For SrSi2 (P4_132), the biaxial strain in the (111) plane is to be found at which the density equals 3.72 g/cm³ to within 0.01 g/cm³. The question is answered by calculations with PBEsol, using GPAW. No settings other than -4.5, -3, -1.5 and 0 % were considered in the calculations.

First, a run at 0 % is performed, giving 3.48 g/cm³. The next run used -1.5 %, which gave 3.56 g/cm³. This setting was chosen on the side indicated by physics, since stretching a crystal usually lowers its density and the preceding value was too low. A linear estimate through the last two results gives about -4.5 %. The closest available setting, -4.5 %, is used next and yields 3.71 g/cm³. The deviation from the target is within the tolerance. The search was therefore closed.